The biaxial strain in the (001) plane at which AgRu5WMo (Amm2) has the wanted mean nearest-neighbour distance

Which biaxial strain in the (001) plane puts the mean nearest-neighbour distance of AgRu5WMo (Amm2) at 2.6763 Å, within 0.0002 Å? Calculations with PET-MAD-S 1.6 in UPET settle it. Runs are only available at 0, +0.8, +1.6 and +2.4 %.

A first run at +0.8 % gives 2.6726 Å.

So far the result is too low. Because stretching a crystal usually moves its atoms apart, the setting moves to +1.6 %, which gives 2.6763 Å.

That meets the target of 2.6763 Å within the tolerance, so no further runs are needed.